Which of 9 cadmium-doped crystals has a change in volume per atom of 0.53 %, within 0.10 %? We calculate the change in volume per atom with r2SCAN in the unnamed plane-wave code, one candidate at a time.

For each candidate, the distance to the site's neighbours is already known from earlier calculations:

```
candidate  crystal structure                      defect  mean distance to neighbours (Å)
Zn3GaInO6                R3m  Cd-doped, cell of 44 atoms                             2.26
SiO2                P4_12_12  Cd-doped, cell of 24 atoms                             2.11
InAuPd2Sn               P3m1  Cd-doped, cell of 30 atoms                             2.91
Lu3GaO6                  R-3  Cd-doped, cell of 40 atoms                             2.20
NaSrIn3P4              P-43m  Cd-doped, cell of 36 atoms                             2.54
LiNi2P2               I4/mmm  Cd-doped, cell of 25 atoms                             2.93
ZnCN2                  I-42d  Cd-doped, cell of 48 atoms                             2.21
GaAlN2                    Cm  Cd-doped, cell of 36 atoms                             2.17
LaGaO3                  R-3c  Cd-doped, cell of 30 atoms                             2.15
```

Earlier results for cadmium-doped crystals guide the search. In these crystals, the change in volume per atom is mostly smaller when the distance to the site's neighbours is larger.

The search starts with Cd-doped Zn3GaInO6, whose change in volume per atom comes out as 0.29 %.

The value falls short, so the search moves to a smaller distance to the site's neighbours. Cd-doped Lu3GaO6, at 2.20 Å, returns 2.40 %.

A linear estimate from the last two results points to a distance to the site's neighbours near 2.25 Å. The closest remaining candidate is Cd-doped ZnCN2 (2.21 Å), which yields 2.01 %.

The search ends here without a match. The results so far, together with the rule that guides the search, place the wanted crystal at a distance to the site's neighbours between 2.21 Å and 2.26 Å, but none of the untried candidates falls in that range. The closest result is that of Cd-doped Zn3GaInO6, at 0.29 %.